Using LDA in SIESTA, I vary the pressure until the lattice parameter c of TiPtTe4 (P2/m) is 6.51 Å to within 0.01 Å. My runs have to be done at one of 0, 0.5, 1 and 1.5 GPa.

The first run, at 1 GPa, gives 6.53 Å.

So far the result is too high. I know that pressure usually shortens the lattice parameters, so the next setting to try was 1.5 GPa. It gave 6.51 Å. Close enough to 6.51 Å. Search done.